Target: volume per atom of Ti4TaW3C4 (Cm) equal to 13.112 Å³, within 0.030 Å³. The biaxial strain in the (001) plane needed is found from PET-MAD-S 1.6 calculations in UPET. Calculations can be carried out at 0, +1, +2 and +3 % and at no other settings.

The first run is made at 0 %. Result: 12.708 Å³. Because stretching a crystal usually gives it more volume, and the value obtained so far is too low, the search was moved to +2 %. This run gave 13.019 Å³. The linear estimate is about +2.6 %. Nearest setting: +3 %. Result: 13.174 Å³. The search ends without a match. +2 % and +3 % are adjacent settings whose results bracket the target of 13.112 Å³, yet both fall outside the tolerance. +3 % comes closest, at 13.174 Å³. Linear interpolation between them gives about +2.6 % for the target.